At what pressure does the change in volume per atom of ZnCu (CsCl type) come to -1.87 %, within 0.20 %? To answer this, we carried out PBE calculations with Quantum ESPRESSO. Runs could be performed only at 2.5, 5, 7.5 and 10 GPa.

A first run at 10 GPa gives -6.81 %. Because the first run was made at an extreme setting and its value came out too low, the search can move in one direction only. With 7.5 GPa, the result is -5.32 %. The linear estimate based on the last two runs is about 1.7 GPa. At 2.5 GPa, the nearest setting available, the result is -1.99 %. The result falls within the tolerance, which completes the search after three runs.

The table below lists all runs described above, in the order in which they were carried out.

\begin{tabular}{lr}
\hline
pressure (GPa) & change in volume (\%) \\
\hline
10 & -6.81 \\
7.5 & -5.32 \\
2.5 & -1.99 \\
\hline
\end{tabular}